Here we want to know what strain along [11-20] under uniaxial stress brings the maximum zone-centre phonon frequency without LO shift of BN (P6_3/mmc) to 1354 cm⁻¹, within a tolerance of 2 cm⁻¹. Each step is a calculation with rev-vdW-DF2 using VASP. In this tutorial, the only settings we can run are -1.5, -1, -0.5 and 0 %.

Starting at -1.5 %, the result is 1381 cm⁻¹. Because we started at an extreme setting and the result was too high, there is only one direction left to go. Next comes -0.5 %, which gives 1354 cm⁻¹. Here the result matches the target of 1354 cm⁻¹ within the tolerance, and the search ends.